## Finding the biaxial strain in the (001) plane at which Si3Ge3Sn4 (Imm2) reaches a target density

The goal is a density of 5.15 g/cm³ for Si3Ge3Sn4 (Imm2), within 0.01 g/cm³, by adjusting the biaxial strain in the (001) plane. The runs below were done with r2SCAN in VASP 6.6.1. Runs can be set up at -4.5, -3, -1.5 and 0 %, but not at any setting other than these.

I started at 0 %, which gives 4.87 g/cm³. Here it helps to recall that stretching a crystal usually lowers its density. The value is currently too low, so the next run uses −3 % and gives 5.06 g/cm³. Drawing a straight line through the last two points puts the target near −4.4 %. I used −4.5 %, the closest available setting, and got 5.15 g/cm³. That is within tolerance of the target, so the search stops here.